Using SCAN in VASP, we calculate the formation energy of 14 crystals that contain molybdenum one by one until a value of −0.6453 eV/atom, within 0.0500 eV/atom, is found.

The mean nearest-neighbour distance of each candidate is known from earlier calculations and is listed below.

```
candidate,structure,mean nearest-neighbour distance (Å)
Hf2WMoSi8,Cmm2,2.612
TaMoN2,Imm2,2.177
HfMoN2,P-6m2,2.186
HfMoSi2,Pmm2,2.637
MoP,WC type,2.448
Mo3Ge5Sn2,I-4m2,2.511
WMo,Ama2,2.583
WMoO6,Cmm2,1.764
Rh2WMo,P4/mmm,2.712
HfTi2Mo3N6,P3m1,2.161
Al2W3Mo3,R32,2.538
TaMoN2,P-6m2,2.199
ZrMoSi2,Pmm2,2.634
WMo3,P2/m,2.722
```

Earlier results for crystals that contain molybdenum link a larger mean nearest-neighbour distance to a higher formation energy in most cases, and the candidates are chosen accordingly.

We start with Rh2WMo, which gives −0.1961 eV/atom.

To lower the result, we select Mo3Ge5Sn2, with a smaller mean nearest-neighbour distance of 2.511 Å. Its value is 0.5689 eV/atom.

With Mo3Ge5Sn2, the result departs further from the target, contrary to expectation. Factors other than the mean nearest-neighbour distance therefore matter, and we continue. Since the result exceeds the target, the next candidate has a smaller mean nearest-neighbour distance. This is HfTi2Mo3N6 (2.161 Å), which gives −1.0637 eV/atom.

A straight line through the two most recent results meets the target at a mean nearest-neighbour distance near 2.251 Å. The nearest remaining candidate, TaMoN2 (P-6m2) with 2.199 Å, gives −0.7998 eV/atom.

Since the result falls short of the target, the next candidate has a larger mean nearest-neighbour distance. This is MoP (2.448 Å), which gives −0.6529 eV/atom.

It is the crystal that was looked for, and the search ends here.